The task is to find the share of Te replaced by Se at which Bi2Te2S (R-3m) has a lattice parameter b of 4.22 Å. A result within 0.01 Å counts. We use PET-MAD-S 1.6+D3(BJ) in UPET 0.3.1. Keep in mind that we cannot pick any setting we like. Runs exist for 0, 25, 50, 75 and 100 % and nothing else.

First try: 0 %. This gives 4.25 Å. We started at the extreme setting. The value was too high. So we can only move in one direction, and 50 % comes next. It gives 4.19 Å. From a straight line through the last two results, we expect the target near 25 %. The nearest setting on offer is 25 %. There we get 4.22 Å. The result lies within the tolerance. The search is over after three runs.

Below, each run appears once, in the order in which it was made.

| share replaced (%) | b (Å) |
|---|---|
| 0 | 4.25 |
| 50 | 4.19 |
| 25 | 4.22 |